The task is to find, among 16 crystals of space group C2/m that contain oxygen, one with a band gap of 3.9 eV, give or take 0.2 eV. Each candidate is calculated in turn with SCAN in VASP. Before these calculations, the structures had already been relaxed with PBEsol.

The following table lists the known mean atomic mass of each candidate:

```
candidate  mean atomic mass (u)
NbMo3O8                    42.4
Y2Si2O7                    31.5
KCrO2                      30.8
Mg4ZnO5                    24.3
CdCu2SnO4                  52.8
MgV2O6                     24.7
V2Cd2O7                    39.9
Mg3ZnO4                    25.3
ZnGeO3                     37.2
ScAlBi2O6                  58.6
TiFeBi2O6                  61.8
Al2O3                      20.4
LaAgW2O8                   61.9
AlFeBi2O6                  59.7
MgSiO3                     20.1
TaAlO4                     45.3
```

Among crystals of space group C2/m that contain oxygen, a higher mean atomic mass usually goes with a smaller band gap. The search uses this as a guide.

The first candidate is AlFeBi2O6. Its band gap comes out at 0.0 eV. This is below the target. A candidate with a lower mean atomic mass should help, and KCrO2 has one, at 30.8 u. Its result is 2.9 eV. By a linear estimate, the target sits at a mean atomic mass of about 20.8 u. The best match left is Al2O3, whose mean atomic mass is 20.4 u. The calculation gives 5.4 eV. A straight line through the last two results puts the target at a mean atomic mass of about 26.6 u. Of the candidates left, Mg3ZnO4 comes nearest, at 25.3 u. It gives 4.0 eV. That makes this crystal the answer. It took four runs to find it.